## Finding the biaxial strain in the (10-10) plane that gives BeO (wurtzite) a chosen band gap

We seek the biaxial strain in the (10-10) plane at which BeO (wurtzite) has a band gap of 7.25 eV, to within 0.03 eV, and we use RPBE in Elk 10.4.9 to find it. All structures enter these calculations after a prior relaxation with PBEsol. The calculations cover only the settings 0, +0.8, +1.6 and +2.4 %.

The search opens with a run at 0 %. It yields 7.74 eV. With the first run at the outermost setting and its value too high, all remaining settings lie on a single side. The calculation therefore continues with +1.6 %, which yields 7.42 eV. A straight line through the last two runs reaches the target at about +2.45 %. The nearest available setting is +2.4 %, and it gives 7.24 eV. With this value inside the tolerance, the search stops. It takes three runs in all.